### Target volume per atom of Fe2Co4SiPb (R-3m) by varying the biaxial strain in the (0001) plane

Question: which biaxial strain in the (0001) plane gives Fe2Co4SiPb (R-3m) a volume per atom of 12.80 Å³, to within 0.01 Å³? Runs with VASP at the PBE level settle it. No setting other than -1, -0.5, 0, +0.5 and +1 % can be run.

Starting at +0.5 %, we obtain 12.75 Å³.

The value so far is too low. Since stretching a crystal usually gives it more volume, the next setting is +1 %, which gives 12.80 Å³. That is within tolerance, so no further run is needed. The search took two runs.